We search for the share of As replaced by P at which the lattice parameter c of In2CdSnAs4 (I-42m) reaches 11.77 Å within 0.02 Å, computing each run with PBEsol in VASP 6.6.1. The setup permits runs at 0, 25, 50, 75 and 100 %. No intermediate or further settings enter the calculation.

We begin with a run at 0 %. It gives 12.09 Å. The first run uses the outermost setting and returns a value that is too high, so every remaining candidate lies on one side of it. The next run uses 50 % and gives 11.89 Å.

Drawing a straight line through the last two results, we expect the target at about 80 %. The run at 75 %, the nearest setting, yields 11.76 Å. This is close enough to the target of 11.77 Å, and the protocol ends after three runs.